The question addressed here is which of 12 films with (11-20) faces has an ionisation energy of 7.1 eV, within 0.1 eV. The ionisation energy is calculated with HSE03 in VASP 6.6.1 for one candidate at a time. Before these calculations were carried out, the crystal structures had been relaxed with a different method, PBEsol. Previous calculations supply the band gap of all candidates considered here, which are listed in the following table.

```
candidate          crystal structure                    film  band gap (eV)
Cd2SeS(11-20)                      –  8 Å, Se at the surface            2.6
ZnHgSe2(11-20)                  P3m1                   8.3 Å            1.9
Al2AsP(11-20)                    R3m                   5.9 Å            0.7
AlIn2Sb2As(11-20)               P3m1                   4.4 Å            1.8
AgHF2(11-20)                    R-3m                   5.6 Å            3.7
GaIn2AsP2(11-20)                P3m1                   8.2 Å            1.7
ZnSiN2(11-20)                    R3m                   9.2 Å            2.1
Ge2SnSe2S(11-20)                P3m1                   7.9 Å            1.1
In3SbAsP(11-20)                 P3m1                   8.7 Å            1.4
Mg2BrCl3(11-20)                P-6m2                   4.3 Å            4.7
B2PN(11-20)                      R3m                   8.7 Å            0.9
BN(11-20)                   wurtzite                   5.1 Å            5.1
```

The choice of candidates is guided by earlier results for films with (11-20) faces, in which the ionisation energy is mostly higher where the band gap is larger.

The search opens with Cd2SeS(11-20), for which the ionisation energy comes to 6.5 eV.

This falls short of the target, and the search therefore turns to a crystal with a larger band gap, namely AgHF2(11-20) (3.7 eV). Its result is 7.1 eV.

AgHF2(11-20) meets the target with 7.1 eV, and the search ends after two runs.